# How I found the biaxial strain in the (0001) plane for a chosen density in CdTe (P3_121)

I wanted to find the biaxial strain in the (0001) plane at which CdTe (P3_121) has a density of 6.151 g/cm³, give or take 0.009 g/cm³, and used PBE in GPAW to get there. Keep in mind that I can only compute at -1.5, -0.75, 0, +0.75 and +1.5 %.

At 0 % the first calculation gives 6.240 g/cm³.

The current value is too high. I went to +1.5 % because stretching a crystal usually lowers its density, and that run returned 6.153 g/cm³. This is close enough to 6.151 g/cm³, so no further runs were needed.